Out of 10 crystals of space group Pmmm, we want the one with a net spin moment per atom of 1.11 μB, give or take 0.01 μB. Each candidate gets its own optB88-vdW run in VASP 6.6.1. Structures first, then these numbers. The structures were relaxed with PBEsol. We already know the density of states near the Fermi level of each candidate from earlier calculations. Here they are.

<table>
<tr><th>candidate</th><th>DOS within 0.2 eV of the Fermi level (states/eV per atom)</th></tr>
<tr><td>CoNiCuPt</td><td>1.344</td></tr>
<tr><td>MnFe2Ni2Pt3</td><td>0.905</td></tr>
<tr><td>Fe2CoNi4Pt</td><td>0.683</td></tr>
<tr><td>MnFe2CoNi4</td><td>0.908</td></tr>
<tr><td>MnCoNiPt</td><td>1.094</td></tr>
<tr><td>Fe2Ni2PdPt3</td><td>0.938</td></tr>
<tr><td>Fe2CoNi4Pd</td><td>0.678</td></tr>
<tr><td>Fe2CoNi2Pt3</td><td>0.683</td></tr>
<tr><td>Mn3Co3Ni2N2</td><td>0.954</td></tr>
<tr><td>FeCoNiPt</td><td>0.684</td></tr>
</table>

We look at earlier results for crystals of space group Pmmm. Those with a higher density of states near the Fermi level mostly show a smaller net spin moment per atom. So we choose with that in mind.

1. The first run is CoNiCuPt, and it gives 0.65 μB.
2. Below target. Next is Fe2Ni2PdPt3, whose density of states near the Fermi level is lower, at 0.938 states/eV per atom. We get 1.13 μB.
3. Linear estimate: a density of states near the Fermi level of about 0.955 states/eV per atom. Closest remaining: Mn3Co3Ni2N2, at 0.954 states/eV per atom. Value: 1.10 μB.

So this is the crystal we were looking for.